The aim is to find, among 12 gallium vacancies, one whose defect formation energy comes to 3.4 eV, within 0.3 eV. I ran SevenNet-l3i5 in SevenNet 0.13.0 for one candidate at a time.

Here are the candidates with their outward shift of the neighbours, as found in earlier calculations:

| candidate | crystal structure | defect | mean outward shift of neighbours (Å) |
|---|---|---|---|
| LuGaO3 | Cm | Ga vacancy (4-fold site), cell of 29 atoms | 0.293 |
| AlGaO3 | R32 | Ga vacancy, cell of 39 atoms | 0.140 |
| TaNbGa6 | C2/m | Ga vacancy (next to 8 Ga, 1 Nb and 3 Ta), cell of 23 atoms | −0.067 |
| AlGaMo6 | Pm-3 | Ga vacancy, cell of 31 atoms | −0.062 |
| MgGa2O4 | Imma | Ga vacancy (4-fold site), cell of 27 atoms | 0.219 |
| Ga3B4As7 | R3m | Ga vacancy (site 1 of 3), cell of 41 atoms | −0.235 |
| AlGa4As5 | R3m | Ga vacancy (site 4 of 4), cell of 39 atoms | −0.250 |
| AlGaBAs3 | P3m1 | Ga vacancy, cell of 23 atoms | −0.261 |
| Al3Ga3As5N | Pmm2 | Ga vacancy (site 1 of 3), cell of 23 atoms | −0.179 |
| AlGa2As3 | I-4m2 | Ga vacancy, cell of 53 atoms | −0.235 |
| ScGaN2 | R-3m | Ga vacancy, +1% biaxial strain in the (0001) plane, cell of 27 atoms | 0.158 |
| Ga2SiO5 | Pnma | Ga vacancy (6-fold site), cell of 31 atoms | 0.161 |

In my earlier results for gallium vacancies, those with a larger outward shift of the neighbours mostly also have a higher defect formation energy. I used this to guide the choice, but only within gallium vacancies. First I calculated the Ga vacancy in LuGaO3 and got 7.8 eV. The value lies above the target, so I went on to the Ga vacancy in TaNbGa6, whose outward shift of the neighbours is smaller (−0.067 Å). It gave 1.1 eV. The result was below the target, so the next run was the Ga vacancy in AlGaO3, with its larger outward shift of the neighbours of 0.140 Å. It gave 8.4 eV. The last two results place the target at an outward shift of the neighbours of about −0.002 Å on a straight line. Nearest among the remaining crystals is the Ga vacancy in AlGaMo6 (−0.062 Å), which gave 3.2 eV. With this result within the tolerance, the search is over after four runs, and this is the crystal I was after.